We ask which of 13 crystals of space group C2 has a transverse speed of sound of 3.735 km/s, within 0.080 km/s. We compute the transverse speed of sound for one candidate at a time with SevenNet-l3i5 in SevenNet 0.13.0.

Previous calculations provide the mean nearest-neighbour distance for all candidates. The table below collects them.

```
candidate       mean nearest-neighbour distance (Å)
ScAlSi2O7                                    1.7048
TaNb5Al4Mo6                                  2.6151
PtSn3Se2S6                                   2.5239
Ga3In2P5                                     2.4253
ScInSiGeO7                                   1.7737
TaNbCN                                       2.2456
LuScSi2O7                                    1.7355
MgZn3Ge4O12                                  1.8151
Hf3Si2Ge2SnO16                               1.7954
Ga3In2Sb5                                    2.7245
Ga2In3Sb5                                    2.7459
Na2TaNbO6                                    2.0645
LaScNb2O8                                    1.9773
```

In earlier results for crystals of space group C2, a larger mean nearest-neighbour distance usually accompanies a lower transverse speed of sound. Candidates are chosen with this in mind.

The search begins with LaScNb2O8. Its transverse speed of sound is 2.538 km/s. The value lies below the target, so we move to a smaller mean nearest-neighbour distance. ScAlSi2O7 has 1.7048 Å and gives 4.637 km/s. We draw a straight line through the last two results. It places the target near a mean nearest-neighbour distance of 1.8219 Å. The nearest remaining candidate, MgZn3Ge4O12 at 1.8151 Å, gives 2.690 km/s. The last two results define a straight line. It meets the target at a mean nearest-neighbour distance of roughly 1.7559 Å. We take ScInSiGeO7 (1.7737 Å), the nearest candidate left, and obtain 3.469 km/s. The result is too low. We therefore pick a crystal with a smaller mean nearest-neighbour distance: LuScSi2O7, at 1.7355 Å. It gives 3.754 km/s. It matches 3.735 km/s within the tolerance. The search ends after five runs.